# A target static permittivity among crystals of space group I-4 that contain selenium

The task is to pick from 11 crystals of space group I-4 that contain selenium the one whose static permittivity is 8.0, to within 0.1. Each candidate in turn is calculated with r2SCAN, using the unnamed plane-wave code. We already know the minimum direct gaps from earlier calculations. They are:

| candidate | minimum direct gap (eV) |
|---|---|
| AlGaSe5 | 2.1 |
| ZnAlGaSe4 | 2.5 |
| Zn4BeSe5 | 2.4 |
| ZnIn2Se4 | 1.5 |
| MgAlGaSe4 | 2.9 |
| AlGaCdSe4 | 2.4 |
| GaCuSiSe4 | 1.9 |
| GaAgSiSe4 | 2.3 |
| Ga2CdSe4 | 2.0 |
| ZnAl2Se4 | 2.9 |
| GeSnSe4 | 1.9 |

In crystals of space group I-4 that contain selenium, a larger minimum direct gap tends to come with a lower static permittivity. Earlier results show this, and it steers the next pick. The first calculation, for Ga2CdSe4, gives a static permittivity of 9.8. The value is too high. Next comes AlGaSe5, whose minimum direct gap is larger, at 2.1 eV. It gives 23.9. The rule of thumb failed for AlGaSe5. Its result is further from the target, so minimum direct gap is not the whole story. The search continues. We need to come down, so we choose MgAlGaSe4, whose minimum direct gap is larger, at 2.9 eV. This gives 8.0. That matches the target of 8.0. The search ends here.